The question is which of 14 films with (11-20) faces has an electron affinity within 0.07 eV of 4.05 eV. PBE calculations in the unnamed code are done for one candidate at a time.

The table below lists the band gap of each candidate, taken from earlier calculations.

```json
[
  {"candidate": "MgSnO3(11-20)", "crystal structure": "R-3", "film": "10.7 Å", "band gap (eV)": 1.31},
  {"candidate": "In3AsP2(11-20)", "crystal structure": "P3m1", "film": "6.4 Å", "band gap (eV)": 0.68},
  {"candidate": "La2AlFeO6(11-20)", "crystal structure": "R-3", "film": "8.3 Å", "band gap (eV)": 0.30},
  {"candidate": "CdHgTeSe(11-20)", "crystal structure": "P3m1", "film": "11.4 Å", "band gap (eV)": 0.84},
  {"candidate": "Si2GeSn(11-20)", "crystal structure": "R3m", "film": "8.3 Å, H-capped", "band gap (eV)": 1.22},
  {"candidate": "Cd5SeS4(11-20)", "crystal structure": "R3m", "film": "4.2 Å", "band gap (eV)": 2.05},
  {"candidate": "Cd5Te4Se(11-20)", "crystal structure": "R3m", "film": "9.2 Å", "band gap (eV)": 1.33},
  {"candidate": "Cd2TeSe(11-20)", "crystal structure": "R3m", "film": "9.1 Å", "band gap (eV)": 1.31},
  {"candidate": "SnGeSiC(11-20)", "crystal structure": "R3m", "film": "3.8 Å", "band gap (eV)": 0.84},
  {"candidate": "BP(11-20)", "crystal structure": "R-3m", "film": "8.1 Å", "band gap (eV)": 0.34},
  {"candidate": "ZnHg4S5(11-20)", "crystal structure": "R3m", "film": "6.2 Å", "band gap (eV)": 1.08},
  {"candidate": "SrPbCl4(11-20)", "crystal structure": "R-3m", "film": "10.0 Å", "band gap (eV)": 4.12},
  {"candidate": "SiGe3(11-20)", "crystal structure": "R3m", "film": "10.0 Å, H-capped", "band gap (eV)": 0.86},
  {"candidate": "MgZnSeS(11-20)", "crystal structure": "P3m1", "film": "8.1 Å", "band gap (eV)": 2.59}
]
```

For films with (11-20) faces, earlier results indicate that the electron affinity is mostly smaller when the band gap is larger. This rule guided the next choice.

For the first candidate, CdHgTeSe(11-20), the result is 4.39 eV.

The value is above the target, and Cd5Te4Se(11-20), with a larger band gap of 1.33 eV, is tried next. It gives 4.05 eV.

Since the result agrees with 4.05 eV, this crystal is the one that was looked for.